Among 12 crystals that contain aluminium, is there one whose density comes to 2.4 g/cm³, within 0.3 g/cm³? The density of each candidate is worked out in turn, using PBE in the unnamed code. Each candidate comes with a known mean atomic mass, listed here:

```
candidate	mean atomic mass (u)
Hf2AlN3 (P-3m1)	71
GaAlAs2 (P-4m2)	62
AlNi (P4/mmm)	43
AlH3 (I4_1/amd)	8
Al3GaIr (Pm-3m)	69
GaAl3As4 (I-42m)	56
AlP (P4_2/mnm)	29
ScAl3 (R-3m)	31
Al3InAs4 (Pmm2)	62
Al5GaN6 (P3m1)	24
Al5Ni3Pt2 (P4/mmm)	70
BeAl (P4/mmm)	18
```

Looking at earlier results for crystals that contain aluminium, a higher mean atomic mass generally comes with a higher density. This trend, limited to crystals that contain aluminium, shapes the search. First up is AlH3: its density comes out at 1.3 g/cm³. Too low, so we turn to a higher mean atomic mass, choosing BeAl (18 u), which gives 2.4 g/cm³. This crystal is the one the search set out to find.